**Which of the crystals of three elements has the wanted effective electron mass**

Here the target is an effective electron mass of 0.57 mₑ, within 0.02 mₑ. There are 9 crystals of three elements to choose from. We work through them one at a time with PBE+D3(BJ) in CP2K.

From earlier calculations we have the band gap of all candidates. The table lists them.

| candidate | structure | band gap (eV) |
|---|---|---|
| ZnHgS2 | P6_3mc | 0.4 |
| CsRbO2 | Imm2 | 1.7 |
| GeSeS | Ima2 | 1.0 |
| GaAlP2 | R3m | 1.6 |
| Sn3SeS5 | P3m1 | 0.8 |
| BaAg2S2 | P-3m1 | 0.8 |
| NaIF2 | R-3m | 2.2 |
| NaBCl4 | Cmcm | 5.4 |
| Zn5Te2Se3 | Imm2 | 0.8 |

Earlier work on crystals of three elements helps here. In those crystals, the effective electron mass mostly rises as the band gap rises. So we pick candidates accordingly. We begin with ZnHgS2. It gives 0.07 mₑ. A larger band gap should bring the value up. So we try NaIF2, at 2.2 eV. The result is 0.78 mₑ. Drawing a straight line through the last two results suggests a band gap of about 1.7 eV. Next is CsRbO2, which comes nearest with 1.7 eV. It returns 0.56 mₑ. CsRbO2 meets the target with 0.56 mₑ. The search took three runs.